For ZnSe (zinc blende), which pressure gives an elastic constant C12 of 56.7 GPa? Within 0.5 GPa is close enough. Calculations with PBEsol in Quantum ESPRESSO will tell. The available settings are 0, 0.5, 1 and 2 GPa. No others can be run.

We start at 0 GPa. The result is 54.1 GPa.
Starting at an extreme setting gave a value that was too low. Only one direction is now open. The next run uses 1 GPa and returns 58.8 GPa.
A straight line through the last two runs reaches the target at about 0.55 GPa. The nearest setting available is 0.5 GPa. It gives 56.4 GPa.
That is close enough to 56.7 GPa. The search stops after three runs.